The task: find the biaxial strain in the (110) plane at which HfRu (CsCl type) has a volume per atom of 16.86 Å³, within 0.03 Å³. We calculate with MACE-MPA-0 in MACE. Runs are available at -3, -2, -1 and 0 % and at no other setting, so the answer must be one of these.

We begin at 0 %, which gives 17.07 Å³. The last value is too high, and stretching a crystal usually gives it more volume. So we step to -2 %, where the calculation returns 16.70 Å³.

We fit a straight line to the last two runs and read off about -1.1 %. The run at -1 %, nearest to that, gives 16.88 Å³. We are now within the tolerance, so no further run is needed. The search takes three runs in total.